## Screening crystals that contain indium for a given band gap

Which of 12 crystals that contain indium has a band gap of 1.9 eV, within 0.1 eV? We answer this by calculating the band gap of one candidate after another with LDA in SIESTA 5.4.2. The crystal structures had been relaxed with PBEsol before these calculations.

The candidates and their known mean atomic mass are as follows.

\begin{tabular}{lr}
\hline
candidate & mean atomic mass (u) \\
\hline
Sc2In (P6\_3/mmc) & 68 \\
Y2Al4GaInN8 (C2/m) & 36 \\
YAl2InN4 (I-4m2) & 39 \\
Sc4GaInN6 (Pm) & 37 \\
AlInO3 (P6\_3/mmc) & 38 \\
ScIn6BN8 (P-42m) & 54 \\
Al2InN3 (I-4m2) & 35 \\
In4Sb3As (P-43m) & 112 \\
In5Sb3P2 (R3m) & 100 \\
Ga5InN6 (R3) & 46 \\
GaIn3As4 (Cm) & 89 \\
Ga2In2SbP3 (Pmm2) & 73 \\
\hline
\end{tabular}

Among crystals that contain indium, a higher mean atomic mass mostly goes with a smaller band gap, according to earlier results. The search uses this trend. As the first candidate, Sc4GaInN6 has a band gap of 0.9 eV. Since the result falls short of the target, the next candidate has a lower mean atomic mass. This is Al2InN3 (35 u), which gives 1.9 eV. With a result matching 1.9 eV, this crystal is the one sought, identified after two runs.